## Lattice parameter a of Ge2Sb2Te3S2 (Cm) as a function of pressure

The aim is to find the pressure for which Ge2Sb2Te3S2 (Cm) has a lattice parameter a of 12.553 Å, to within 0.040 Å. Calculations with PBE, carried out in VASP, serve this purpose. Only the settings 0, 2, 4 and 6 GPa are accessible to calculation.

At 0 GPa, the first run produces a value of 13.362 Å. It is known that pressure usually shortens the lattice parameters. As the value at this stage is too high, the search proceeds to 4 GPa, which gives 12.728 Å. Drawing a straight line through the two most recent runs gives an estimate of about 5.1 GPa. Of the available settings, 6 GPa lies nearest, and the run there gives 12.551 Å. With this result the target of 12.553 Å is met within the tolerance, and the search is complete.

All of the runs are collected below, in the sequence in which they were made.

| pressure (GPa) | a (Å) |
|---|---|
| 0 | 13.362 |
| 4 | 12.728 |
| 6 | 12.551 |